## Reaching a target density in Co3Ni5B4 (Amm2) by adjusting the pressure

The question here is at which pressure the density of Co3Ni5B4 (Amm2) reaches 8.198 g/cm³, within 0.010 g/cm³. We answer it with PBE calculations in VASP. The available settings are limited to 0, 2, 4, 6 and 8 GPa.

Starting at 8 GPa, the result is 8.380 g/cm³. Our current value is too high, and pressure raises the density. The search therefore moves to 6 GPa, which gives 8.322 g/cm³. The last two runs, joined by a straight line, put the target at roughly 1.7 GPa. At 2 GPa, the closest setting to that, the result is 8.201 g/cm³. The result falls within the tolerance, so the search is finished after three runs.